**Search for a specified density among crystals that contain selenium**

Which of 13 crystals that contain selenium has a density of 5.735 g/cm³, to within 0.100 g/cm³? To answer this, the density is calculated for individual candidates in turn, using rev-vdW-DF2 in CP2K.

The mean atomic mass of each candidate is already known and is listed below.

```
candidate    structure  mean atomic mass (u)
SbAsTe2Se         Imm2                   106
TaWSe2S2         P-6m2                    98
ZrHfWSe6          P3m1                   103
ZrTeSe          P6_3mc                    99
PtGe2Se2S4       P-3m1                    70
Hg2SeS            P3m1                   128
NbW3Se8             Pm                   106
SeS3             Im-3m                    44
TaGaSe4           P2/m                    94
Ga2Ge2Se5        P-3m1                    76
Hf2Sn2Se3S5         Pm                    83
ZrMoTe3Se         P3m1                   108
PtSn2Se2S4       P-3m1                    80
```

Previous results for crystals that contain selenium suggest that a higher mean atomic mass is mostly accompanied by a higher density. The next candidate is chosen on this basis.

1. The first candidate is Hg2SeS, whose density comes out as 7.433 g/cm³.
2. The result lies above the target, so TaWSe2S2 is taken next because of its lower mean atomic mass of 98 u. It gives 8.067 g/cm³.
3. Contrary to the rule of thumb, the result for TaWSe2S2 is further from the target than before. This shows that the mean atomic mass is not all that matters, and the search goes on. Since the result exceeds the target, the next candidate should have a lower mean atomic mass. This is SeS3 (44 u), which gives 3.873 g/cm³.
4. A straight line through the last two results puts the target at a mean atomic mass of about 68 u. Of the remaining candidates, PtGe2Se2S4 comes nearest (70 u), and it gives 5.633 g/cm³.
5. Drawing a straight line through the two most recent results gives a mean atomic mass of roughly 72 u. Among those left, Ga2Ge2Se5 (76 u) is nearest and yields 5.519 g/cm³.
6. The calculation for Ga2Ge2Se5 runs against the rule of thumb, moving the result away from the target. Other influences besides the mean atomic mass must be present. The search continues. Since the result falls short of the target, the next candidate should have a higher mean atomic mass. This is Hf2Sn2Se3S5 (83 u), which gives 5.701 g/cm³.

The crystal sought has thus been found after six runs.